For TiNbCN (R3m), the share of C replaced by Cl is varied until the lattice parameter a equals 3.0828 Å within 0.0030 Å. Each run is an r2SCAN calculation in the unnamed plane-wave code. Runs are available only at the following settings: 0, 7.69, 14.29 and 25 %.

The search starts at 7.69 %, which gives 3.1075 Å. The result is above the target. A second run at 0 % is needed to see which way to go, and it gives 3.0811 Å. The target of 3.0828 Å is met within tolerance, and the search stops here.